At what biaxial strain in the (001) plane does the density of C (diamond) reach 3.346 g/cm³ within 0.010 g/cm³? Runs with SCC-DFTB in DFTB+ 25.1 settle this. Calculations are available only at 0, +1.2, +2.4 and +3.6 %, so the answer must be chosen from these settings.

Starting at 0 % gives 3.543 g/cm³. It is known that stretching a crystal usually lowers its density. The present value is too high, so the search moves to +2.4 % and obtains 3.408 g/cm³.

From a linear estimate based on the last two runs, the target should lie near +3.5 %. The run at +3.6 %, the nearest available setting, gives 3.342 g/cm³. With this result inside the tolerance, the search stops.

All runs discussed so far are collected in the following table in chronological order.

| strain (%) | density (g/cm³) |
|---|---|
| 0 | 3.543 |
| 2.4 | 3.408 |
| 3.6 | 3.342 |